This report tracks a search among 11 crystals that contain osmium for a density of 18.70 g/cm³ within 0.60 g/cm³, using PBEsol in VASP, one candidate per run.

Each candidate's mean atomic mass is known beforehand:

```
candidate           mean atomic mass (u)
ZrOs (rock salt)                  140.73
ZrOs (CsCl type)                  140.73
RuOs (WC type)                    145.65
OsMo (WC type)                    143.09
Sr2OsH6 (Fm-3m)                    41.28
Ir3Os (Cu3Au type)                191.72
TiOs3 (Cu3Au type)                154.64
Ta3Os (Fm-3m)                     183.27
IrOs (WC type)                    191.22
TiOs (CsCl type)                  119.05
Ba2OsTeO6 (I4/m)                   68.85
```

Among crystals that contain osmium, a higher mean atomic mass has mostly gone with a higher density in earlier results, and the choice follows this. The first candidate is OsMo, with a density of 16.29 g/cm³. This is too low, so next is a crystal with a higher mean atomic mass: TiOs3, with 154.64 u. It gives 18.07 g/cm³. Below target. The next candidate, Ta3Os, has a higher mean atomic mass of 183.27 u and gives 18.53 g/cm³. The target of 18.70 g/cm³ is met, and the search ends with this crystal.